At which number of layers does the band gap of GaS (P-6m2) come to 1.847 eV, within 0.040 eV? I tried to answer this with PBE+D4 calculations in VASP 6.6.1. The atomic positions and cells had been relaxed with PBE+D3(BJ) before I ran these calculations. Only the following settings could be computed: 1, 2, 3 and 4 layers.

At 1 layer, the result is 2.565 eV.

At the edge of the available range, the first setting gives a value above the target. The search is thus restricted to one side. Setting 3 layers is tried next and yields 1.858 eV.

That result lies within the tolerance, so two runs were all it took.